### Candidates among crystals of space group P4/mmm that contain hydrogen for a wanted elastic constant C11

I looked for an elastic constant C11 of 126.51 GPa, within 4.00 GPa, among 9 crystals of space group P4/mmm that contain hydrogen. Each candidate was calculated in turn, using PET-OMAD-S in UPET.

Below is what earlier calculations give for the formation energy of each candidate.

<table>
<tr><th>candidate</th><th>formation energy (eV/atom)</th></tr>
<tr><td>RbKH2</td><td>-0.193</td></tr>
<tr><td>Mg2AsH</td><td>-0.421</td></tr>
<tr><td>Cd2AsH</td><td>0.170</td></tr>
<tr><td>RbLiH2</td><td>-0.028</td></tr>
<tr><td>Ca2AsH</td><td>-0.931</td></tr>
<tr><td>LiZnH2</td><td>-0.027</td></tr>
<tr><td>Zn2AsH</td><td>0.123</td></tr>
<tr><td>CsRbH2</td><td>-0.183</td></tr>
<tr><td>ZnCuH2</td><td>0.463</td></tr>
</table>

I chose by formation energy. In earlier results for crystals of space group P4/mmm that contain hydrogen, crystals with a higher formation energy mostly have a higher elastic constant C11.

1. I started with RbKH2, which gave 26.75 GPa.
2. The value was too low, so the next candidate needed a higher formation energy. ZnCuH2 has 0.463 eV/atom. Its result was 128.02 GPa.

That matches 126.51 GPa within the tolerance. This is the one. It took two runs.